This section looks for the pressure at which the density of BaZrSe3 (P6_3/mmc) comes to 5.70 g/cm³ (to within 0.02 g/cm³). The calculations use PBE in VASP. Calculations can be run only at the following settings: 0, 1, 2 and 3 GPa.

The first run, at 1 GPa, gives 5.44 g/cm³. The current value is too low. It is known that pressure raises the density, so the appropriate next step is 2 GPa, for which the value is 5.58 g/cm³. Drawing a straight line through the last two results, we expect the target at about 2.9 GPa. The nearest setting we can use is 3 GPa. It gives 5.70 g/cm³. Since this is close enough to 5.70 g/cm³, the search ends at this point.

Taken together, the runs form the table below, arranged in the order in which they were made.

```
pressure (GPa),density (g/cm³)
1,5.44
2,5.58
3,5.70
```